Calculations with SevenNet-0 in SevenNet serve to find the pressure at which the lattice parameter a of Al4CoNi3 (P4/mmm) equals 2.858 Å within 0.002 Å. Calculations are available only at 0, 1.5, 3 and 6 GPa.

At 0 GPa, the first run yields 2.875 Å. Since pressure usually shortens the lattice parameters and the present value is too high, 1.5 GPa is the natural next setting. It yields 2.866 Å. A straight line through the last two runs reaches the target at about 2.8 GPa. The nearest available setting, 3 GPa, gives 2.858 Å. With this value inside the tolerance, no further runs are needed.

Each run described above appears in the table below, in the order carried out.

| pressure (GPa) | a (Å) |
|---|---|
| 0 | 2.875 |
| 1.5 | 2.866 |
| 3 | 2.858 |